**Finding the strain along [0001] under uniaxial stress at which Be (hcp) reaches a target mean nearest-neighbour distance**

At what strain along [0001] under uniaxial stress does Be (hcp) reach a mean nearest-neighbour distance of 2.25 Å, within 0.01 Å? Calculations with r2SCAN in the unnamed plane-wave code can answer that, as follows. Runs can be set up at -2.4, -1.2, 0, +1.2 and +2.4 %, but not at any setting other than these.

A first run at 0 % comes out at 2.21 Å.
So far the result is too low, and because stretching a crystal usually moves its atoms apart, the search moves to +2.4 %. That run gives 2.25 Å.
That is within tolerance of the target, so the search stops here.